Our question concerns GaBP2 (P3m1): what biaxial strain in the (0001) plane brings its minimum direct gap to 1.028 eV, give or take 0.010 eV? To find out, we run PBE calculations in VASP. The structures entering these calculations come from an earlier relaxation with PBEsol. The set of possible settings is fixed: runs can be made at -1, 0, +1 and +2 %, but not at any other value.

We begin with a run at +1 %, which gives 0.931 eV. This is too low, and from a single run we cannot tell which way to go, so we make a second run at +2 %. It gives 0.834 eV.

A linear estimate from the last two runs puts the target at roughly 0.0 %. The nearest setting available is 0 %, which gives 1.027 eV. This meets the target of 1.028 eV within the tolerance, and the search is complete.

Taken together, the calculations above make up the following list of runs, given in chronological order.

```
strain (%),minimum direct gap (eV)
1,0.931
2,0.834
0,1.027
```